## How the pressure can be chosen to give LaAlO3 (R-3c) a set mean nearest-neighbour distance

For LaAlO3 (R-3c), we look for the pressure that brings the mean nearest-neighbour distance to 2.000 Å, allowing a deviation of 0.002 Å, and we do so by running PBEsol calculations in VASP 6.6.1. The only settings at which we can run the calculation are 0, 3, 6 and 12 GPa.

The first run, at 0 GPa, gives 2.016 Å. We know that pressure usually brings the atoms closer together. With the current value too high, this points us toward 3 GPa, and the run there gives 2.007 Å.

By a linear estimate from the last two runs, the target should lie at about 5.3 GPa. The run at 6 GPa, the nearest setting available, gives 1.999 Å. The result therefore lies close enough to the target of 2.000 Å, and we stop after three runs.